### Which of the crystals of space group Cc has the wanted Young's modulus

The task is to find, among 11 crystals of space group Cc, a crystal with a Young's modulus of 102.6 GPa, to within 7.0 GPa. Each candidate is calculated separately with SevenNet-0 in SevenNet 0.13.0. Known values of the volume per atom from earlier calculations are given for all candidates in the table below.

| candidate | volume per atom (Å³) |
|---|---|
| AlCuSeS | 20.36 |
| WMoN2 | 10.37 |
| SiGeSnO6 | 13.14 |
| SrCaInPd2 | 24.97 |
| AlInO3 | 15.50 |
| BaSrIn2O5 | 16.93 |
| Ge3Sn3N8 | 14.95 |
| GaIn2Sb3 | 34.33 |
| Hf2SiN4 | 11.81 |
| GaIn2P3 | 24.34 |
| Li2SnTe3 | 32.70 |

The search is guided by earlier results for crystals of space group Cc: where the volume per atom is larger, the Young's modulus is mostly lower.

First we calculate AlCuSeS: the Young's modulus is 68.4 GPa. Since the value is below the target, the next choice is BaSrIn2O5, whose volume per atom is smaller at 16.93 Å³. The result is 106.9 GPa. This crystal is the one that was looked for, and the search ends.